# Screening crystals of space group I-4 that contain nitrogen for a target transverse speed of sound

Problem: which of 10 crystals of space group I-4 that contain nitrogen has a transverse speed of sound of 5.444 km/s, to within 0.060 km/s? We calculate the transverse speed of sound with PET-OMat-S in UPET 0.3.1, one candidate at a time. The volume per atom of every candidate is already known from previous calculations. The values are collected here:

| candidate | volume per atom (Å³) |
|---|---|
| ZrSi4GeN8 | 11.03 |
| Si5PbN8 | 10.93 |
| Sc2AlGaN4 | 12.84 |
| SiGe5N8 | 11.31 |
| TiSi4GeN8 | 10.58 |
| Si4GePbN8 | 11.23 |
| HfSn5N8 | 15.59 |
| HfSi4GeN8 | 10.96 |
| ZrSi5N8 | 10.74 |
| Al2GaBN4 | 9.58 |

For crystals of space group I-4 that contain nitrogen, earlier results suggest a simple rule: a larger volume per atom usually means a lower transverse speed of sound. We let this rule steer the search.

Starting with Si5PbN8, we find a transverse speed of sound of 4.729 km/s. The result is below target, so Al2GaBN4, with a smaller volume per atom of 9.58 Å³, is next. It gives 5.941 km/s. From the last two results, a linear estimate gives a volume per atom of about 10.13 Å³. Among the crystals not yet calculated, TiSi4GeN8 is closest with 10.58 Å³. Its result is 5.412 km/s. The search ends here, since this is the crystal we wanted.